Which of 9 crystals of space group R3m that contain germanium has a density of 6.870 g/cm³, within 0.100 g/cm³? To answer this, we calculate the density of one candidate after another with LDA in SIESTA 5.4.2. The table below gives the mean atomic mass of every candidate, which is known beforehand.

```
candidate   mean atomic mass (u)
NbGe2Sb                     90.0
Si7Ge                       33.7
Si5Ge4Sn                    55.0
Ga2Ge3Te6                  102.1
TaGe2Sb                    112.0
Ga2Ge3Se6                   75.6
Si4Ge4PbC                   62.2
ScGe3BiTe6                 112.5
Si3Ge2PbC2                  57.6
```

The choice is guided by a tendency seen in earlier results for crystals of space group R3m that contain germanium: a higher mean atomic mass mostly goes with a higher density.

For TaGe2Sb, the first candidate, the density is found to be 9.245 g/cm³.

The value lies above the target, which points to a crystal with a lower mean atomic mass. For Ga2Ge3Se6, with 75.6 u, the result is 5.794 g/cm³.

Joining the last two results by a straight line, we expect the target at a mean atomic mass of roughly 86.9 u. Among the candidates left, NbGe2Sb (90.0 u) is nearest, and its result is 7.409 g/cm³.

The closest result of the search was 7.409 g/cm³, obtained for NbGe2Sb. It does not complete the exercise, however. The rule applied throughout, combined with the results so far, confines the wanted mean atomic mass to the interval from 75.6 u to 90.0 u, and no untried candidate has a value there. After three runs, the search is ended without a crystal being found.